The question is at which share of Co replaced by Rh the density of states near the Fermi level of Al2CoRu (P4/mmm) reaches 0.402 states/eV per atom, within 0.006 states/eV per atom, and r2SCAN calculations in the unnamed plane-wave code are used to find it. Only 0, 33.3, 66.7 and 100 % are available as settings for the runs.

Starting at 0 %, the calculation yields 0.520 states/eV per atom. The first run used the setting at the very end of the range, and its result was too high, so the search continued with the settings on the only side left, beginning with 33.3 %. It gave 0.482 states/eV per atom. The direction was right, but the step was too small. Going further, to 100 %, yields 0.406 states/eV per atom. This is close enough to the target of 0.402 states/eV per atom, and the search ends after three runs.